Target: a lattice parameter c of 21.455 Å for ZrAl4C4 (P-3m1), within 0.030 Å, set by pressure. Runs use PBE in the unnamed plane-wave code. Settings other than 0, 4, 8, 12 and 16 GPa are not available.

The search begins at 0 GPa, giving 22.087 Å. The value so far is too high. Since pressure usually shortens the lattice parameters, the next setting is 4 GPa, which gives 21.913 Å. The last two runs, joined by a straight line, reach the target at about 14.5 GPa. The run at 16 GPa, the nearest setting, yields 21.471 Å. The result is within the tolerance, so the search stops here, after three runs.